In this exercise, we look for the biaxial strain in the (0001) plane at which HfV5CN5 (P3m1) has a density of 7.947 g/cm³, to within 0.020 g/cm³. The calculations use PBE in GPAW 26.7.0. The available runs cover -3.6, -2.4, -1.2 and 0 %, and no other settings.

At 0 %, the first calculation gives 7.533 g/cm³. At this point the result is too low, and stretching a crystal usually lowers its density. The search therefore continues with -2.4 %, which yields 7.795 g/cm³.

Fitting a straight line through the last two runs gives about -3.8 % for the target. The next run is therefore at -3.6 %, the nearest available setting, and gives 7.937 g/cm³. This is within the tolerance, so the search ends here.